For NiGe2 (Cmce), which biaxial strain in the (001) plane brings the volume per atom to 14.668 Å³, give or take 0.040 Å³? We find out by running vdW-DF-cx in SIESTA. Calculations can be done at -2, -1, 0, +1 and +2 % and at no other settings.

We start at 0 % and get 15.060 Å³.

We are too high at the moment. Recall that stretching a crystal usually gives it more volume. Following that, we try -2 % next, which gives 14.678 Å³. This is within the tolerance, and no further runs are needed.